We want to find the biaxial strain in the (100) plane at which TiWO5 (Pmn2_1) has a volume per atom of 13.72 Å³, within 0.03 Å³. The runs are done with PET-OMat-S, using UPET. It is worth stating the constraint explicitly: the only settings available for runs are -1.5, -0.75, 0, +0.75 and +1.5 %.

The first run, at 0 %, gives 13.58 Å³. The value so far is too low. Since stretching a crystal usually gives it more volume, the next setting should lie on the side this indicates, and so we take +1.5 %, which gives 13.87 Å³. Treating the last two runs as lying on a straight line, the target falls at about +0.72 %. At +0.75 %, the nearest available setting, we find 13.73 Å³. With this the target of 13.72 Å³ is reached within the tolerance, and the search ends after three runs.

The following table gathers the runs from the preceding steps, kept in their original order.

```
strain (%)  volume per atom (Å³)
0                          13.58
1.5                        13.87
0.75                       13.73
```